Search over pressure for a set volume per atom of HgTe (zinc blende)

The question is which pressure brings the volume per atom of HgTe (zinc blende) to 34.08 Å³, within 0.10 Å³. Calculations with r2SCAN in VASP 6.6.1 answer it. The available settings are 0, 1, 2 and 4 GPa. No others can be run.

Run one is at 0 GPa. It gives 35.58 Å³. So far the result is too high. Since pressure lowers the volume per atom, the next setting is 1 GPa. It gave 34.75 Å³. Fitting a straight line to the last two points puts the target at about 1.8 GPa. The run at 2 GPa, the nearest option, gives 34.03 Å³. The result lies within the tolerance. No further runs are needed.